Adjusting the pressure to bring Al2InP3 (P3m1) to a target electronic permittivity

Search for the pressure that brings the electronic permittivity of Al2InP3 (P3m1) to 8.76, within 0.01, using PBE calculations in VASP. The available settings are 0, 2, 4, 6 and 8 GPa. No runs are possible between or beyond them.

First run at 0 GPa: 8.93. An end setting was used first and its value is too high. Only one side is left to search, and 2 GPa comes next, with 8.83. A straight line through the last two runs reaches the target at about 3.4 GPa. Nearest available setting is 4 GPa, which gives 8.75. That meets the target of 8.76 within tolerance. No further runs needed.